The question here is at which biaxial strain in the (11-20) plane the mean nearest-neighbour distance of Mg3SeS2 (P-3m1) reaches 2.5862 Å, within 0.0030 Å. We answer it with PET-MAD-S 1.6 calculations in UPET. Only a fixed set of settings is available for runs, namely -2, -1, 0, +1 and +2 %.

We start at 0 % and get 2.6380 Å. So far the result is too high. The physics helps here: stretching a crystal usually moves its atoms apart. Following that, we go to -2 %, which gives 2.5843 Å. This falls inside the tolerance, so the search is finished.